### Locating the strain along [001] under uniaxial stress that yields a desired minimum direct gap for Mg2SiSnN4 (I-4)

For Mg2SiSnN4 (I-4), we vary the strain along [001] under uniaxial stress until the minimum direct gap matches 2.46 eV to within 0.01 eV, calculated with PBEsol in VASP 6.6.1. Only the settings -2, -1, 0, +1 and +2 % are admissible for the calculations.

We start at 0 % and obtain 2.41 eV.
The value is too low. To learn which way to move, a second run at +2 % is made, giving 2.36 eV.
A straight line through the last two runs reaches the target at about -2.0 %. The nearest available setting, -2 %, gives 2.46 eV.
This value falls inside the tolerance, which concludes the search.